### Finding a crystal with a chosen effective hole mass among crystals of space group P3m1

For a set of 12 crystals of space group P3m1, the task is to find one with an effective hole mass of 2.16 mₑ, within 0.08 mₑ. Candidates are calculated one by one with revTPSS in VASP 6.6.1. Before these calculations, the structures were relaxed with a different method, PBEsol.

Values of minimum direct gap from earlier calculations are collected for all candidates in the following table.

```
candidate   minimum direct gap (eV)
YAlN2                           2.4
AlB2PN2                         1.2
Si2GeSnO8                       2.9
Sc3AlIn2N6                      1.3
Ga2BP3                          1.0
MgZn2SeS2                       2.0
HfSiC2                          0.7
HfSi2SnO8                       3.3
Sc3GaIn2N6                      1.2
AlIn2AsP2                       0.8
SiSnC2                          1.9
MgPb2SeS2                       1.6
```

Among crystals of space group P3m1, a larger minimum direct gap has mostly come with a larger effective hole mass in earlier results. The search used this to decide which candidate to try. Ga2BP3 is calculated first, with a result of 0.25 mₑ. Too low, so a crystal with a larger minimum direct gap is tried: Si2GeSnO8, at 2.9 eV, which gives 2.17 mₑ. This is within the tolerance, and the search ended after two runs with this crystal.